Calculations with HSE06@PBE, performed in GPAW 26.7.0, were used to establish at which biaxial strain in the (010) plane the minimum direct gap of BaZr2SnO6 (Pmm2) came to 4.10 eV within a tolerance of 0.01 eV. Structural relaxation had been carried out separately, with PBE, prior to these calculations. The calculations were restricted to -3.6, -2.4, -1.2 and 0 %, and no other settings were available.

At 0 %, the initial calculation yielded 4.20 eV. Because the opening run sat at an extreme of the range and its result exceeded the target, the search continued from the one side left open. Setting -2.4 % was tried next and yielded 4.10 eV. This met the target of 4.10 eV within the tolerance, and no further runs were made.